Finding the share of Te replaced by S that gives FeTe2 (Pa-3) a chosen volume per atom

At what share of Te replaced by S does the volume per atom of FeTe2 (Pa-3) come to 20.699 Å³, within 0.400 Å³? I answered this with PET-OMat-S calculations in UPET. For this part of the report, the only settings that could be modelled were 0, 12.5, 62.5, 87.5 and 100 %.

At 100 %, the first calculation gives 13.033 Å³.

The first run used the setting at one end of the available range, and the value it gave was too low. This meant that only the settings on one side of it were left to try, so the next run used 87.5 %, which gave 14.057 Å³.

The value moved towards the target without reaching it, so 12.5 % was tried next and gives 19.787 Å³.

A linear estimate based on the last two runs gives about 1 %. The nearest available setting is 0 %, and there the result is 20.744 Å³.

The result is within the tolerance of the target, so the search finished after four runs.

All the calculations mentioned so far are collected in the table below, in chronological order.

```
share replaced (%)  volume per atom (Å³)
100                               13.033
87.5                              14.057
12.5                              19.787
0                                 20.744
```